The aim is to determine at which pressure the isotopically pure lattice thermal conductivity at 300 K of InP (zinc blende) reaches 56 W/(m K), within 2 W/(m K). This is addressed with calculations at the PET-MAD-S 1.6 level in UPET. Calculations are available only at 0, 2, 4 and 6 GPa.

Initially, a run is made at 0 GPa. It returns 72 W/(m K). A value that is too high at the very edge of the range leaves only one direction open. Accordingly, 2 GPa is tried next, with a result of 69 W/(m K). The result approached the target without reaching it, so the search continues in the same direction. At 4 GPa the value is 61 W/(m K). The last two results, joined by a straight line, point to about 5.2 GPa. The nearest available setting is used, at 6 GPa, and gives 52 W/(m K). Although 56 W/(m K) lies between the results for 4 GPa and 6 GPa, which are adjacent among the available settings, both results lie outside the tolerance. The best available setting is therefore 6 GPa, with 52 W/(m K). Linear interpolation between the two gives approximately 5.1 GPa as the point where the target would be met.